Which biaxial strain in the (0001) plane gives Ga8P3N5 (P3m1) a density of 5.03 g/cm³ within 0.02 g/cm³? Runs with PBE in VASP 6.6.1 answer this. Runs are possible only at -1.5, 0, +1.5 and +3 %.

At −1.5 %: 5.15 g/cm³. +1.5 % comes next, because the value is too high and stretching a crystal usually lowers its density. It yields 4.92 g/cm³. By a straight line through the last two runs, the target lies at about +0.1 %. Run at 0 %, the nearest available: 5.03 g/cm³. That matches 5.03 g/cm³ within tolerance, and the search stops here, after three runs.

Runs in chronological order:

| strain (%) | density (g/cm³) |
|---|---|
| −1.5 | 5.15 |
| 1.5 | 4.92 |
| 0 | 5.03 |